For Ca (fcc), we search for the pressure at which the lattice parameter a equals 5.39 Å within 0.01 Å. All runs use r2SCAN in the unnamed code. The set of possible settings consists of 0, 0.5, 1 and 2 GPa and nothing in between.

The first run, at 1 GPa, gives 5.47 Å. The current result is too high. We use the fact that pressure usually shortens the lattice parameters and choose 2 GPa as the next setting. This run gives 5.39 Å. The result meets the target 5.39 Å within the tolerance, and we stop here after two runs.